The question is which of 13 crystals that contain silicon has a Debye temperature of 383.96 K, within 40.00 K. The Debye temperature is calculated for one candidate at a time, with r2SCAN in GPAW. We know the mean atomic mass of each candidate in advance. The table shows these values.

| candidate | structure | mean atomic mass (u) |
|---|---|---|
| Si2GeSn | P-4m2 | 61.88 |
| Si3Bi4 | P-43m | 131.45 |
| SiGe | P-6m2 | 50.36 |
| TiSiC2 | P3m1 | 24.99 |
| Si5Ge | P3m1 | 35.51 |
| Ga4SiGeSe2 | I-4 | 67.19 |
| Ga2CdSiAs4 | I-42m | 72.45 |
| TaSi | rock salt | 104.52 |
| ZnAg2SiS4 | I-4 | 54.68 |
| Si3C5 | P-43m | 18.04 |
| VMoSi2Ge2 | Aem2 | 58.05 |
| SiC | zinc blende | 20.05 |
| MoSi2 | P6_222 | 50.71 |

Earlier results for crystals that contain silicon show a pattern. Those with a higher mean atomic mass mostly have a lower Debye temperature. This guides our choice among them.

We start with SiC. The calculation gives 1188.77 K.

This is above the target. A higher mean atomic mass should help. TaSi has a mean atomic mass of 104.52 u, and its result is 361.00 K.

This is within the tolerance of the target. This crystal is the one we were looking for.